### Exercise: the share of Ag replaced by Cd that gives ScAgSn (P-62m) a chosen volume per atom

Find the share of Ag replaced by Cd at which ScAgSn (P-62m) has a volume per atom of 22.49 Å³, within 0.09 Å³. The runs use PBEsol in VASP. We may compute the crystal at 0, 33.3, 66.7 and 100 % and at no other setting.

A first run at 66.7 % yields 21.82 Å³.

One run below the target fixes no direction, so a second is made at 0 %, giving 20.66 Å³.

The last step led away from the target. At 100 %, the other side, the result is 22.44 Å³.

This matches 22.49 Å³ within the tolerance, which ends the search.